This search looks for the strain along [001] under uniaxial stress that gives Zr3Ru2MoSi3 (Amm2) a volume per atom of 15.707 Å³, within 0.004 Å³. All runs use PBEsol in VASP 6.6.1. The choice is limited to -1.5, -1, -0.5 and 0 %. Runs at other settings are not possible.

Starting point: 0 %. Result: 15.800 Å³. The value so far is too high. It is known that stretching a crystal usually gives it more volume. So the next setting is -1 %. It gives 15.739 Å³.

A straight line through the last two runs reaches the target at about -1.52 %. The nearest available setting is -1.5 %. It gives 15.710 Å³. This lies within the tolerance. The search ends.